Target: a bulk modulus of 32.7 GPa, give or take 6.0 GPa. Candidates: 16 crystals of space group R3m. Method: PET-OMat-S in UPET, one crystal per run. Earlier calculations give the mean nearest-neighbour distance for each candidate, as follows.

```
candidate   mean nearest-neighbour distance (Å)
Al2CuAg2                                 2.6670
ScZnAsSe                                 2.5189
HgCdTe2                                  2.8760
Mn2CoAgSb2                               2.5459
Ga4In3Sb7                                2.7379
Mg4CdTeS4                                2.5152
Li2MgSiGe2                               2.5554
Ti2AlPt2P                                2.5471
Al3Ga2Sb4P                               2.5932
HfVN2                                    2.0038
InB6Sb7                                  2.3368
Sc4AlIn2N7                               2.2352
Nb3CN                                    2.1937
GaIn6As6P                                2.6238
Zn7Te5Se2                                2.5926
SnC4                                     1.7952
```

For crystals of space group R3m, earlier results point one way: a larger mean nearest-neighbour distance mostly comes with a lower bulk modulus. The choice of candidate follows this.

The first crystal calculated is HfVN2. Result: 175.8 GPa. Too high, so we go to a larger mean nearest-neighbour distance: Zn7Te5Se2 (2.5926 Å), which gives 44.5 GPa. On a straight line through the last two points, the target needs a mean nearest-neighbour distance of roughly 2.6455 Å. Nearest among those left: Al2CuAg2, at 2.6670 Å. It gives 96.5 GPa. The result for Al2CuAg2 moved away from the target, against the rule of thumb. So the mean nearest-neighbour distance is not all that counts. The search goes on. Since that is too high, we pick a crystal with a larger mean nearest-neighbour distance, namely HgCdTe2 at 2.8760 Å. It gives 33.2 GPa. That matches the target of 32.7 GPa, so this crystal is the one, found after four runs.